For Sc3GaO6 (R-3), the pressure is sought at which the band gap equals 4.187 eV within a tolerance of 0.006 eV. The band gap is calculated with LDA using FLEUR MaX-R8.1. The geometries were not optimized with the present method. They had been relaxed with PBE in advance. Calculations are available only at 0, 3, 6 and 12 GPa.

A first calculation at 0 GPa yields 4.063 eV. A value that is too low at the very edge of the range leaves only one direction open. Accordingly, 3 GPa is tried next, with a result of 4.120 eV.

A straight line through the two most recent results suggests the target near 6.5 GPa. The closest available setting is at 6 GPa, and there the value is 4.150 eV. A linear estimate from the last two runs places the target at about 9.7 GPa. The run is made at 12 GPa, the nearest available setting, and gives 4.186 eV. The result meets the target of 4.187 eV within the tolerance, so the search stops after four runs.

The runs described above are listed below in the order in which they were carried out.

```
pressure (GPa)  band gap (eV)
0                       4.063
3                       4.120
6                       4.150
12                      4.186
```